We look for the biaxial strain in the (0001) plane that brings the mean nearest-neighbour distance of LiRh (WC type) to 2.6415 Å, within 0.0040 Å, using r2SCAN calculations in VASP 6.6.1. Only the settings -3, -2, -1 and 0 % are available for calculation.

The search opens at -3 % with a result of 2.5640 Å. The value so far is too low. Since stretching a crystal usually moves its atoms apart, the next run moves to -1 %, which gives 2.6168 Å. Drawing a straight line through the two latest points puts the target near -0.1 %. At 0 %, the nearest setting we can use, the value is 2.6432 Å. This result lies close enough to the target of 2.6415 Å, and the search ends after three runs.